The question was which of 12 crystals that contain lanthanum has a Young's modulus of 154.3 GPa, to within 9.0 GPa. I calculated the Young's modulus for one candidate at a time with PET-OMAD-S in UPET.

From earlier calculations, the volume per atom of each candidate is as follows:

\begin{tabular}{lr}
\hline
candidate & volume per atom (Å³) \\
\hline
LaIr2Si2 (I4/mmm) & 17.3 \\
LaScO3 (P-6m2) & 18.6 \\
LaRu2As2 (I4/mmm) & 18.3 \\
La4PTe3 (Pm-3m) & 31.2 \\
La3Ge2N3O4 (Immm) & 12.6 \\
La2PN (R-3m) & 22.2 \\
LaRh2Si2 (I4/mmm) & 17.1 \\
LaGaSe3 (cubic perovskite) & 24.4 \\
LaTlAsCl (R3m) & 31.0 \\
LaCo2Si2 (I4/mmm) & 15.5 \\
LaAlGe (I4\_1md) & 22.9 \\
La4P3Se (Pm-3m) & 27.0 \\
\hline
\end{tabular}

I chose candidates with one trend in mind: in earlier results for crystals that contain lanthanum, those with a larger volume per atom tend to have a lower Young's modulus.

The first candidate was La2PN, with a Young's modulus of 75.3 GPa. Since the result is below the target, I picked LaRh2Si2, whose volume per atom is smaller, at 17.1 Å³. It came out at 189.2 GPa. Fitting a straight line to the last two results gives a volume per atom of 18.7 Å³ or so for the target. Among the rest, LaScO3 is closest at 18.6 Å³, and its value came to 102.0 GPa. Going by a straight line through the last two results, the target should lie at a volume per atom near 17.7 Å³. I chose LaIr2Si2 (17.3 Å³), the closest of those not yet tried, and got 252.7 GPa. A linear estimate from the last two points suggests a volume per atom of roughly 18.1 Å³. The closest remaining candidate is LaRu2As2 at 18.3 Å³, which gave 151.6 GPa. This crystal fits the target, so no further candidates needed checking.